**Target volume per atom of TaVMoO8 (Cm): determination of the strain along [001] under uniaxial stress**

Target: a volume per atom of 13.267 Å³ for TaVMoO8 (Cm), within 0.020 Å³, set by strain along [001] under uniaxial stress. Runs use r2SCAN in the unnamed plane-wave code. The accessible settings are limited to -2, -1, 0, +1 and +2 %.

A first run at 0 % yields 13.344 Å³. Because stretching a crystal usually gives it more volume, a value that is too high calls for a move to -2 %. That setting gives 13.202 Å³.

By a straight line through the last two results, the target lies at about -1.1 %. Run at the nearest setting, -1 %: 13.269 Å³. This meets the target within the tolerance, and no further runs are needed.

The following table collects each run described, in chronological order.

```
strain (%)  volume per atom (Å³)
0                         13.344
-2                        13.202
-1                        13.269
```